## Finding the strain along [010] under uniaxial stress that gives Ta2O5 (Pmmn) a target mean nearest-neighbour distance

We looked for the strain along [010] under uniaxial stress that brings the mean nearest-neighbour distance of Ta2O5 (Pmmn) to 1.929 Å (tolerance 0.001 Å), calculating with PBE in VASP. We can carry out calculations at -1.5, -0.75, 0 and +0.75 %, and at no other settings.

We started at 0 %, which gives 1.923 Å. The current value is too low. As stretching a crystal usually moves its atoms apart, +0.75 % is the sensible next step, and it gives 1.929 Å. That falls within the tolerance, which ends the search after two runs.